**Matching a desired longitudinal speed of sound within crystals that contain strontium**

This search goes through 15 crystals that contain strontium to find a longitudinal speed of sound of 3.31 km/s within 0.20 km/s. The calculations use PBEsol in VASP 6.6.1, one candidate at a time. The table below gives the mean nearest-neighbour distance of each candidate. All values come from earlier calculations.

```
candidate           mean nearest-neighbour distance (Å)
BaSrBrN (P2/m)                                    2.840
Sr4TeSe3 (Pm-3m)                                  3.160
SrCa2Sb2 (P-3m1)                                  3.163
SrPbTe2 (P4/mmm)                                  3.265
Sr4TeS3 (Pm-3m)                                   3.083
Sr2ZnN2 (I4/mmm)                                  2.101
SrTiAl2O6 (P4/mmm)                                1.960
SrPdO2 (P4/mmm)                                   2.172
SrZrO3 (P4/mbm)                                   2.190
SrCa3Se4 (Pm-3m)                                  2.984
BaSr2O3 (P-3m1)                                   2.609
SrI2 (fluorite)                                   3.424
SrCd2P2 (P-3m1)                                   2.712
Sr2ScTaO6 (P4/mmm)                                2.129
SrGe2PbO6 (Fm-3m)                                 2.071
```

Earlier results for crystals that contain strontium show that those with a larger mean nearest-neighbour distance mostly have a lower longitudinal speed of sound. This guides the choice among the candidates. Candidate 1 is SrCa2Sb2. Its longitudinal speed of sound is 3.77 km/s. The value lies above the target. The next choice is SrPbTe2, with a larger mean nearest-neighbour distance of 3.265 Å. It gives 3.22 km/s. This value is within the tolerance. The search ends with this crystal, after two runs.